Using MACE-MPA-0 in MACE, we seek the biaxial strain in the (100) plane for which the density of NbGaPb2O6 (P4/mmm) comes to 8.410 g/cm³, allowing a tolerance of 0.008 g/cm³. Because the runs could be performed only at -0.5, 0, +0.5 and +1 %, the search for the wanted value is restricted to these settings.

A first calculation at 0 % gives 8.459 g/cm³.
The value so far was too high. Because stretching a crystal usually lowers its density, the next run used +0.5 %, which gave 8.407 g/cm³.
The value is therefore acceptable, and the search concludes after two runs in total.